### Selecting from crystals of space group Cmc2_1 by volume per atom

The search covers 11 crystals of space group Cmc2_1. Sought: a volume per atom of 19.171 Å³ within 0.900 Å³, calculated with PET-MAD-S 1.6 in UPET, one candidate per run. Candidates with their known mean atomic mass:

```
candidate,mean atomic mass (u)
LiGe2N3,32
CsKSe3,82
Ga3As2P,65
CsAlH4,27
Li2SiO3,15
NaSi2N3,20
Zr2NiPtSi4,69
Al3SbAs2,59
In3As2P,88
Ba2SnAs2,109
Al3As2P,44
```

Guide for the search: in crystals of space group Cmc2_1, earlier results pair a higher mean atomic mass mostly with a larger volume per atom. First candidate: Li2SiO3, with a volume per atom of 9.710 Å³. Being below the target, this result points to a crystal with a higher mean atomic mass. Al3As2P, whose mean atomic mass is 44 u, gives 22.132 Å³. Linear estimate from the last two results: mean atomic mass about 37 u. Closest remaining candidate LiGe2N3 (32 u) gives 11.049 Å³. End of search, three runs in total. By the results and the rule used to choose candidates, the mean atomic mass sought lies between 32 u and 44 u. No untried candidate has a mean atomic mass in this window. Closest: Al3As2P, with 22.132 Å³.